At which biaxial strain in the (11-20) plane does the mean nearest-neighbour distance of Ge3TeSeS (P3m1) reach 2.6838 Å, within 0.0020 Å? We answer this with calculations using PBE in Quantum ESPRESSO 7.5. Only the settings -2.25, -1.5, -0.75 and 0 % can be used for the runs, so we have to pick from this list.

Our first run is at -1.5 %. It gives 2.6723 Å. The value so far is too low. Since stretching a crystal usually moves its atoms apart, the next run uses 0 %, and it gives 2.6948 Å. A linear estimate based on the last two runs points to about -0.73 %. At -0.75 %, the nearest available setting, the result is 2.6825 Å. That is close enough to the target of 2.6838 Å, so the search stops here after three runs.